Task: find the biaxial strain in the (100) plane that brings the mean nearest-neighbour distance of Cd4Te3Se (Cm) to 2.7659 Å (tolerance 0.0020 Å). Method: PW91, program: SIESTA. The set of settings for which results can be obtained is limited to -2.4, -1.2, 0, +1.2 and +2.4 %.

Starting at -2.4 % gives 2.7556 Å. The current result is too low. It is known that stretching a crystal usually moves its atoms apart. The search therefore moves to 0 %, which yields 2.7791 Å.

A straight line through the last two runs reaches the target at about -1.3 %. The nearest available setting is -1.2 %, which gives 2.7671 Å. The tolerance is met, so no further run is needed.